Suppose we want the band gap of SrF2 (fluorite) to be 6.859 eV, within 0.006 eV. At which biaxial strain in the (110) plane does this happen? We find out through calculations with PBEsol, run in VASP 6.6.1. Only -2, -1, 0, +1 and +2 % are available as settings for the runs, and any answer must be chosen from among them.

At 0 %, the starting point of the search, the result is 6.842 eV. The value is below the target. Since one run does not show the direction, we try -1 % next and get 6.870 eV. No setting hits the target 6.859 eV within the tolerance. It lies between the results for -1 % and 0 %, two neighbouring settings, and -1 % is the nearer of them, with 6.870 eV. A straight line between those two results would meet the target at about -0.6 %.